The question was what strain along [0001] under uniaxial stress brings the band gap of TlGeI3 (R3m) to 1.101 eV, give or take 0.006 eV. I searched for the answer with LDA in GPAW. All structures had been relaxed with r2SCAN first, and I used them as they were. Runs are possible only at -0.8, 0, +0.8 and +1.6 %.

My first run, at 0 %, gave 1.019 eV.

Since the value was too low and one run says nothing about the direction, I checked +1.6 % too and found 1.100 eV. This is close enough to 1.101 eV, and the search ended with that run.